For SiGe3 (P-6m2), the strain along [0001] under uniaxial stress giving a transverse strain of 0.18 %, to within 0.03 %, was sought through a series of calculations with r2SCAN in VASP. The runs were restricted to the following settings: -2, -1, +1 and +2 %.

Starting at +1 %, the calculation returned -0.11 %. The result up to this point was too low. Because a crystal that is stretched in one direction usually shrinks across it, the setting was changed to -2 %. This gave 0.25 %. A straight line through the last two runs reached the target at about -1.4 %. The nearest available setting, -1 %, gave 0.12 %. -2 % and -1 % were neighbouring settings, and the target of 0.18 % lay between their results, but neither result was within the tolerance. The closer one came from -1 %, with 0.12 %. A straight line between the two results reached 0.18 % at about -1.5 %.